We want to find the share of Cd replaced by Hg at which CdO (rock salt) has a maximum zone-centre vibration frequency of 323.84 cm⁻¹, to within 4.00 cm⁻¹, using HSE06 calculations in the unnamed plane-wave code. Calculations are available only at the following settings: 0, 25, 50, 75 and 100 %.

A first calculation at 0 % yields 396.49 cm⁻¹.

Starting at the limit of the range, the first run gave too high a value. The remaining settings all lie on one side of it. Of these, 50 % comes next. Its run gives 368.45 cm⁻¹.

Continuing in the same direction to 75 % gives 342.68 cm⁻¹, as the previous step had not gone far enough.

A linear estimate from the last two points puts the target near 93 %, so we run at 100 %, the closest setting, and obtain 325.30 cm⁻¹.

Since this agrees with 323.84 cm⁻¹ within the tolerance, the search is complete after four runs.